We seek, among 12 crystals of four elements, a crystal with a mean nearest-neighbour distance of 2.1828 Å. A deviation of 0.0300 Å is accepted. Each candidate is calculated separately with LDA, using SIESTA.

Each candidate is listed with its mean atomic mass, which is known beforehand.

| candidate | structure | mean atomic mass (u) |
|---|---|---|
| Hf2Si3Sn2C3 | R3m | 71 |
| ReW2MoSe8 | Pm | 107 |
| AgSbPCl | Amm2 | 74 |
| LiYZn6P5 | I4mm | 49 |
| CoNiSiGe | Pmc2_1 | 55 |
| Sc4AlInN6 | Cm | 34 |
| Ti3Ta3Al2C4 | P-3m1 | 66 |
| TaW3Te3Se5 | Pm | 126 |
| NaAg2BiTe4 | I-42m | 120 |
| Ta3NbV2N6 | P3 | 68 |
| GaPb2SbO6 | P4/mmm | 70 |
| BiSbTeSe2 | P2/m | 123 |

For crystals of four elements, earlier results indicate that the mean atomic mass and the mean nearest-neighbour distance tend to rise together. This informs which candidate to try.

First, Ta3NbV2N6 is calculated. Its mean nearest-neighbour distance is 2.0105 Å.

This is too low. The next candidate should have a higher mean atomic mass. We take AgSbPCl, with a mean atomic mass of 74 u. It gives 2.5939 Å.

The last two results define a straight line. It reaches the target at a mean atomic mass of about 70 u. Among those left, GaPb2SbO6 is closest, at 70 u, and gives 2.1050 Å.

Too low. We move to a higher mean atomic mass and select Hf2Si3Sn2C3, with 71 u. There the value is 2.1095 Å.

This search closes without a result after four runs. Its guiding rule and the values found so far point to a mean atomic mass above 71 u and below 74 u. No candidate left untried lies in that window. The best approach was 2.1095 Å, for Hf2Si3Sn2C3.